The question is simple: for which thickness of a film with (001) faces does the electron affinity of Mg2ZnO3 (Immm) come to 3.131 eV, within a margin of 0.030 eV? Calculations with HSE06 in VASP supply the answer. Each structure had first been relaxed with PBE, a separate method from that used for the calculations themselves. Any answer has to come from a short list, since runs are available at 4.5, 9.1, 13.6 and 18.1 Å and nowhere in between.

The opening run is made at 13.6 Å and returns 2.616 eV. The value falls short of the target. With only one point, the direction is not yet clear, so we try 18.1 Å next, which yields 2.585 eV. The last step went the wrong way, so the next run is at 9.1 Å, on the other side. It gives 2.693 eV. Since the last step helped but did not reach the target, the following run is further along, at 4.5 Å, with a result of 3.143 eV. That is within the tolerance, so the search stops here.